## Finding the biaxial strain in the (001) plane that gives Ga3AlN4 (Cm) a chosen density

Using PET-OMat-S+D3(BJ) in UPET, we look for the biaxial strain in the (001) plane at which Ga3AlN4 (Cm) reaches a density of 5.270 g/cm³, allowing a deviation of 0.009 g/cm³. Runs exist for 0, +1, +2 and +3 % and for no other settings, so the question has to be answered on this grid.

A first calculation at +1 % yields 5.333 g/cm³. As stretching a crystal usually lowers its density, and the present value is too high, the search moves towards +2 %. With this setting we obtain 5.271 g/cm³. This result is close enough to the target of 5.270 g/cm³, and the search stops after two runs.